# Which of the crystals of space group P3m1 has the wanted elastic constant C13

The task is to find, among 15 crystals of space group P3m1, a crystal whose elastic constant C13 is 183.80 GPa within 4.00 GPa. Calculations with PET-OMat-S in UPET 0.3.1 treat one candidate after another.

Previous calculations supply the following values of volume per atom:

```
candidate    volume per atom (Å³)
GaInAsP                     25.14
AlNiPt                      13.66
TaNbVC3                     10.59
CaBe2CS                     12.93
Al2Cu3Ag                    14.09
Co3NiCu8Ag4                 13.21
TiCuAg2                     16.20
ZrSi2SnC2                   15.92
Cd2AsCl                     31.23
Cd3TeS2                     29.33
AlCu7Ag8                    15.18
BaSiBH                      16.27
MgZn5Se2S4                  21.80
Mo3GeSnC3                   15.72
HfWSi                       17.98
```

Among crystals of space group P3m1, a larger volume per atom has mostly gone with a lower elastic constant C13 in earlier results, and the search uses this.

First comes Al2Cu3Ag, whose elastic constant C13 is 72.54 GPa.

The last value is too low. A smaller volume per atom points to TaNbVC3, at 10.59 Å³, which gives 182.11 GPa.

This result lies within the tolerance, which identifies the crystal being searched for.